SiSn (Pmma): setting the band gap by thickness of a hydrogen-capped film with (100) faces

Sought here is the thickness of a hydrogen-capped film with (100) faces that gives SiSn (Pmma) a band gap of 1.269 eV within 0.050 eV. The values come from LDA in GPAW. All crystal structures had been relaxed with PBE before these calculations. Sampling is restricted to 4.2, 6.3, 8.4 and 10.5 Å, with nothing in between.

The search begins at 8.4 Å, with a result of 1.022 eV. Since the value is too low and a single run cannot tell the direction, 4.2 Å is tried next, giving 1.745 eV. Bracketed by 4.2 Å and 8.4 Å, the target calls for a run at 6.3 Å, which gives 1.265 eV. The target of 1.269 eV is met within the tolerance, and the search is complete after three runs.